# Al2AsP (R3m): density against pressure

The workflow varies the pressure for Al2AsP (R3m). It stops when the calculated density is within 0.01 g/cm³ of 3.08 g/cm³. All runs use PBE in the unnamed plane-wave code. The available settings are limited to 0, 2, 4 and 8 GPa.

The first run is at 0 GPa. It gives 3.00 g/cm³. The current value is too low. It is known that pressure raises the density. The search therefore moves to 4 GPa, which gives 3.15 g/cm³.

The last two results define a straight line. This line meets the target at about 2.1 GPa. The next run uses the nearest setting, 2 GPa, and gives 3.07 g/cm³. The result matches the target of 3.08 g/cm³ within the tolerance. No further runs are needed.

The runs described above are listed below in chronological order.

| pressure (GPa) | density (g/cm³) |
|---|---|
| 0 | 3.00 |
| 4 | 3.15 |
| 2 | 3.07 |